At which share of Mg replaced by Be does the density of MgGeP2 (I-42d) reach 3.239 g/cm³, to within 0.020 g/cm³? Calculations with MACE-MPA-0 in MACE can answer that. Runs are possible at 0, 25, 50, 75 and 100 %, and at no other settings.

To begin with, a calculation at 100 % yields 3.371 g/cm³. With the first run at a limit of the range and its value too high, the remaining candidates all lie on one side. Trying 75 % next gives 3.252 g/cm³. Close enough: the search is complete.